## The substitution energy of point defects in crystals that contain molybdenum and the search for a match

Which of 13 point defects in crystals that contain molybdenum comes to a substitution energy of 2.274 eV, within 0.090 eV, is found by calculating the candidates one after another with SevenNet-l3i5+D3(BJ) in SevenNet. Earlier calculations already provide the change in volume per atom of each candidate, as listed below.

| candidate | crystal structure | defect | change in volume (%) |
|---|---|---|---|
| WMoTe2S2 | P3m1 | Bi-doped, cell of 24 atoms | 1.664 |
| WMoSe2S2 | P-6m2 | As-doped, cell of 24 atoms | -0.374 |
| MoSnS4 | P-6m2 | Sb-doped, cell of 24 atoms | 0.766 |
| WMo3Se4S4 | R3m | Br-doped, cell of 24 atoms | 1.174 |
| W2Mo2Te3S5 | P3m1 | Bi-doped, cell of 36 atoms | 0.591 |
| W3MoTe2Se6 | Pmm2 | I-doped, cell of 24 atoms | 0.701 |
| W2Mo2Se3S5 | P3m1 | Sb-doped, cell of 36 atoms | 1.788 |
| Mo4Te3Se5 | P3m1 | Sb-doped, cell of 36 atoms | -0.141 |
| WMoTeS3 | P3m1 | V-doped, cell of 24 atoms | 0.319 |
| Mo2Te3Se | P3m1 | Br-doped, cell of 24 atoms | 0.962 |
| W3MoS8 | Pmm2 | Sb-doped, cell of 24 atoms | 2.516 |
| Mo2Se3S | P3m1 | I-doped, cell of 36 atoms | 2.572 |
| MoTeSe | P6_3mc | Sb-doped, +1% biaxial strain in the (0001) plane, cell of 24 atoms | 0.594 |

Among point defects in crystals that contain molybdenum, a larger change in volume per atom has mostly gone together with a higher substitution energy in earlier results, and the search makes use of this.

1. First in line is Bi-doped WMoTe2S2, with a result of 0.918 eV.
2. This is too low, so the next candidate should have a larger change in volume per atom: Sb-doped W3MoS8, with 2.516 %. It gives 2.196 eV.

The value now falls within the accepted range around the target, so this is the crystal the search was after.